Using GPAW and PBE0@PBE, we sought the thickness of a film with (110) faces at which the minimum direct gap of BN (zinc blende) comes to 5.562 eV, with a tolerance of 0.010 eV. Structures were relaxed beforehand with PBEsol. The calculations are limited to 5.1, 7.6, 10.2 and 12.7 Å.

First result: 5.330 eV, at 12.7 Å. Since the first run was already at an end of the range and came out too low, all remaining settings lie on one side. 7.6 Å is next and gives 5.363 eV. The last step went the right way but not far enough, so the next run is at 5.1 Å. It gives 5.559 eV. That matches 5.562 eV within tolerance, so the search stops here, after three runs.